Finding the right biaxial strain in the (010) plane for a chosen minimum direct gap in Zn4Cd2SnPbTe8 (Pm)

We want the biaxial strain in the (010) plane at which Zn4Cd2SnPbTe8 (Pm) has a minimum direct gap of 1.308 eV, to within 0.007 eV, and we find it with revPBE calculations in GPAW 26.7.0. For the geometry, an earlier relaxation with r2SCAN was used. The choice is limited to the settings that can actually be calculated, namely -2.4, -1.2, 0, +1.2 and +2.4 %.

The first run, at 0 %, gives 1.338 eV. The value is above the target, and it is not yet clear which way the setting should change. At +2.4 % the result is 1.414 eV. Drawing a straight line through the last two results puts the target near -0.9 %. We take -1.2 %, the closest setting on offer, and get 1.306 eV. With this result inside the tolerance, the search is complete after three runs.